Which of 11 crystals of space group P-6m2 has a longitudinal speed of sound of 7.35 km/s, within 0.10 km/s? Candidates were calculated one after another with MACE-MPA-0 in MACE 0.3.16.

Values of the mean nearest-neighbour distance from earlier calculations are available for all candidates and are collected in the table below.

```
candidate   mean nearest-neighbour distance (Å)
MnFe2Co                                  2.4604
In2Ni3Ag                                 2.6117
V2SiS2N2                                 2.0675
CaMg9FeCo                                2.7885
LiLa2ZnTl2                               3.0423
Ti3Fe3Sn2                                2.6312
MnBC                                     1.8703
ZrFe6Si5Ge                               2.4165
InNi3Bi                                  2.5416
InCo4Bi                                  2.4934
MnFe2Pt                                  2.5314
```

For crystals of space group P-6m2, earlier results indicate that the longitudinal speed of sound is mostly lower where the mean nearest-neighbour distance is larger. This served as a guide in the search.

1. We began with InCo4Bi, whose longitudinal speed of sound comes out as 3.89 km/s.
2. The result falls short of the target. Moving to a smaller mean nearest-neighbour distance, we calculated MnBC (1.8703 Å) and obtained 8.62 km/s.
3. Assuming a linear relation between the last two points, the target corresponds to a mean nearest-neighbour distance of roughly 2.0376 Å. Among the candidates left, V2SiS2N2 is closest at 2.0675 Å, and it yields 7.39 km/s.

No other candidates were needed, because this crystal meets the target of 7.35 km/s within the tolerance.